# The shear modulus across crystals of three elements: a search for one value

The task: find, among 13 crystals of three elements, a crystal whose shear modulus is 30 GPa, within 4 GPa. Each candidate gets its own PET-OMAD-S calculation in UPET.

From earlier calculations, each candidate has the following mean nearest-neighbour distance:

| candidate | mean nearest-neighbour distance (Å) |
|---|---|
| SnPbTe2 (P4/mmm) | 3.18 |
| CdAg5Ge2 (Pmm2) | 2.85 |
| CaRu4Sn6 (I-42m) | 2.65 |
| Pd6SiGe2 (P-6) | 2.48 |
| NbFeBi (half-Heusler) | 2.60 |
| TiSnS4 (Imma) | 2.45 |
| CaRh2Si2 (I4/mmm) | 2.52 |
| KIn6Ag4 (P-6m2) | 2.90 |
| YHfN2 (R-3m) | 2.29 |
| MgNi3B (Pm-3m) | 2.07 |
| Al4Co3Os (Im-3m) | 2.49 |
| LuAsO4 (I4_1/amd) | 1.82 |
| KYAu10 (P6/mmm) | 2.84 |

The choice follows a trend seen in earlier results for crystals of three elements. Those with a larger mean nearest-neighbour distance mostly have a lower shear modulus.

Our first choice, Pd6SiGe2, yields 45 GPa. We need a lower value, so we choose NbFeBi, with a larger mean nearest-neighbour distance of 2.60 Å. Its result is 58 GPa. The value for NbFeBi departs from the target, against expectation. We keep in mind that the mean nearest-neighbour distance is only a guide, and go on. Since the value lies above the target, we move to a larger mean nearest-neighbour distance and take CdAg5Ge2, at 2.85 Å. It yields 16 GPa. A straight line through the last two results puts the target at a mean nearest-neighbour distance of about 2.77 Å. Of the candidates left, KYAu10 comes nearest (2.84 Å), and it gives 32 GPa. So this is the crystal we want. The search takes four runs in total.